**Finding the biaxial strain in the (001) plane that gives HfTiN2 (C2) its wanted strain normal to the plane**

This search asks at which biaxial strain in the (001) plane HfTiN2 (C2) reaches a strain normal to the plane of -1.7 %, within 0.2 %. The unnamed code with PBEsol supplies the values. The available runs use -2.4, -1.2, +1.2 and +2.4 %, and nothing lies in between.

We start at -2.4 % and obtain 2.0 %.

The current result is too high. Since a crystal that is stretched in a plane usually gets thinner across it, the next run moves to +1.2 %, which gives -0.9 %.

A straight line through the last two runs reaches the target at about +2.2 %. The nearest available setting is +2.4 %, and it gives -1.8 %.

This lies within the tolerance, so the search stops after three runs.

The next table sums up the runs in the order in which the text describes them.

```
strain (%)  normal strain (%)
-2.4                      2.0
1.2                      -0.9
2.4                      -1.8
```